The goal is the pressure at which PH20C20S12O4F6 (P-1) has a volume per atom of 10.3 Å³, to within 0.1 Å³. Each run uses rVV10 in the unnamed plane-wave code. Calculations can be done for 0, 1.5, 3 and 6 GPa and for no other setting.

The first setting tried is 0 GPa. It yields 11.7 Å³. So far the result is too high. We know that pressure lowers the volume per atom. That points to 3 GPa, which gives 10.3 Å³. This meets the target, 10.3 Å³, within the tolerance. The search took two runs.